### Finding the strain along [001] under uniaxial stress that sets the volume per atom of Nb2Co2SiGe (P-4m2)

Question: at which strain along [001] under uniaxial stress does the volume per atom of Nb2Co2SiGe (P-4m2) reach 14.564 Å³, within 0.020 Å³? We answer this with PBEsol calculations in Quantum ESPRESSO 7.5. Runs can be done at -2.4, -1.2, 0, +1.2 and +2.4 % and nowhere else. Any answer has to come from one of these settings.

Starting point: 0 %. This gives 14.682 Å³. The search stands at a value that is too high. It is known that stretching a crystal usually gives it more volume. Following that, the next setting is −1.2 %. It gives 14.600 Å³.

We moved in the right direction but fell short. So we go on to −2.4 %. The result is 14.521 Å³. The target of 14.564 Å³ lies between the results for −2.4 % and −1.2 %. These two settings are neighbours. Neither result falls within the tolerance. The nearest is −1.2 %, at 14.600 Å³. A linear estimate puts the matching setting at about −1.7 %.